For SiC (P3m1) I wanted the strain along [1-100] under uniaxial stress at which the basal-plane lattice thermal conductivity at 300 K reaches 324 W/(m K), within 3 W/(m K). I searched for it with PBEsol calculations in GPAW 26.7.0. The available settings are -2, -1, 0, +1 and +2 %. No runs are possible between or beyond these values.

The first run, at -2 %, gave 368 W/(m K).

Starting from the extreme setting gave a result above the target, so there was only one direction left to go. I moved to -1 %, and the result was 359 W/(m K).

A linear estimate from the last two runs points to about +2.9 %. I used +2 %, the closest available setting, and it gave 305 W/(m K).

Drawing a straight line through the last two results, I expected the target near +0.9 %. The closest setting I could use was +1 %, which gave 325 W/(m K).

Since this lies within the tolerance, no further runs were needed. The search took four runs in total.

For reference, here are all of these runs in the order they were carried out.

| strain (%) | basal-plane lattice thermal conductivity at 300 K (W/(m K)) |
|---|---|
| -2 | 368 |
| -1 | 359 |
| 2 | 305 |
| 1 | 325 |